# Screening crystals with the Heusler structure for a target lattice parameter a

Target: a lattice parameter a of 7.0488 Å, within 0.0400 Å, among 12 crystals with the Heusler structure. Candidates are calculated sequentially with LDA in the unnamed plane-wave code.

Below, the candidates are listed together with their mean atomic mass, which is known beforehand.

| candidate | mean atomic mass (u) |
|---|---|
| AlRu2Mo | 81.3 |
| MnGaCo2 | 60.6 |
| MnCo2Si | 50.2 |
| MnAlCo2 | 49.9 |
| AlFe2Mo | 58.7 |
| ZnFeCo2 | 59.8 |
| Al2NiW | 74.1 |
| Ti2AlMo | 54.7 |
| Mg2AgAu | 88.4 |
| FeCo2Si | 50.4 |
| Ca2AgAu | 96.2 |
| MnCo2Sb | 73.6 |

Among crystals with the Heusler structure, a higher mean atomic mass has mostly gone with a larger lattice parameter a in earlier results. The search uses this to decide which candidate to try.

1. We begin with MnGaCo2, which gives 5.5714 Å.
2. The last result is short of the target, so the search moves to Ca2AgAu, which has a higher mean atomic mass (96.2 u). It returns 7.0745 Å.

As this falls within the tolerance, the search ends with this crystal after two runs.